We looked for a crystal among 12 crystals of space group Pm whose shear modulus is 65.8 GPa, with a tolerance of 2.0 GPa. Each candidate was calculated in turn with SevenNet-l3i5 in SevenNet.

The table below lists the volume per atom of each candidate, taken from earlier calculations.

| candidate | volume per atom (Å³) |
|---|---|
| AlGa2BAs2N2 | 15.0 |
| CoPtIr2Si4 | 14.1 |
| HfV3O8 | 17.8 |
| PtIr2RuSi4 | 14.4 |
| Hf2Ti2Si3Ge | 16.5 |
| CoPtSiGe | 14.2 |
| Zn7HgSe7S | 24.1 |
| Mg2Sc2AlGaO8 | 11.3 |
| Ni2Cu3AgSn2 | 14.7 |
| Pd3PtGe2Sn2 | 18.4 |
| MnAl5Co2NiPt | 12.6 |
| CoNi3Si2Ge2 | 12.8 |

Among crystals of space group Pm, earlier results show that a lower shear modulus is mostly found where the volume per atom is larger. This guided our choice.

For MnAl5Co2NiPt, our first candidate, we get a shear modulus of 53.9 GPa. That falls short of the target. Moving to a smaller volume per atom, we tried Mg2Sc2AlGaO8 at 11.3 Å³, which gives 66.4 GPa. This crystal fits the target of 65.8 GPa, and the search ends after two runs.